The aim is to find the shear strain between [110] and [001] at which Si (diamond) has a minimum direct gap of 3.91 eV, to within 0.02 eV. The runs use M05 in VASP. Structural relaxation was done beforehand, with r2SCAN. The settings available for the runs are 0, +1.12, +2.25 and +3.38 %, and no others.

At +2.25 %, the first result is 3.77 eV.

This falls short of the target. A second run at +1.12 % shows how the value responds, giving 3.91 eV. This is within the tolerance, so the search ends here.